Matching a required band gap within a set of crystals with the wurtzite structure

Calculations with revTPSS in VASP 6.6.1 are used to find, among 10 crystals with the wurtzite structure, one whose band gap equals 5.086 eV within 0.200 eV. One candidate is calculated at a time. Prior to these calculations, all structures had been relaxed using PBEsol. The following table gives the known mean atomic mass for all candidates.

| candidate | mean atomic mass (u) |
|---|---|
| BN | 12 |
| SiSn | 73 |
| CdS | 72 |
| ZnS | 49 |
| InSe | 97 |
| InP | 73 |
| SiC | 20 |
| GaN | 42 |
| InN | 64 |
| AlN | 20 |

The search draws on a tendency seen in earlier results for crystals with the wurtzite structure, where those with a higher mean atomic mass mostly have a smaller band gap. The search starts with InN, which gives 0.000 eV. Too low, so the search moves to a lower mean atomic mass. BN, with 12 u, gives 5.049 eV. With this result the target of 5.086 eV is met within the tolerance, and this crystal is therefore the answer.